Question: at which biaxial strain in the (0001) plane does the density of ScInO3 (R32) reach 5.819 g/cm³, within 0.010 g/cm³? We answer this with PBEsol calculations in VASP. The list of possible settings is fixed: -4.5, -3, -1.5 and 0 %. Runs at other settings are not possible.

We start at 0 %. The result is 5.652 g/cm³. The last result is too low. The relevant physics is that stretching a crystal usually lowers its density. −1.5 % lies on the side this suggests. Its result is 5.734 g/cm³. A straight line through the last two points hits the target near −3.1 %. Running at −3 %, the closest setting, gives 5.820 g/cm³. This value is close enough to the target of 5.819 g/cm³. The search took three runs.